Aim: to find the share of Ag replaced by Pd at which the shear modulus of Ag (fcc) reaches 36.2 GPa, within 1.0 GPa. Method: EAM calculations in LAMMPS 22 Jul 2025. Only the settings 0, 25, 50, 75 and 100 % are available for the calculations.

An initial run at 100 % returns 49.4 GPa. The first run used an end setting of the range and its result was too high, so only settings on one side remain. The next is 75 %, which gives 43.0 GPa. On a linear estimate the target lies at about 48 %. Of the settings available, 50 % is nearest. It gives 39.8 GPa. The last two runs, joined by a straight line, place the target at about 22 %. At 25 %, the nearest setting available, the result is 36.6 GPa. This meets the target of 36.2 GPa within the tolerance, and the search stops here.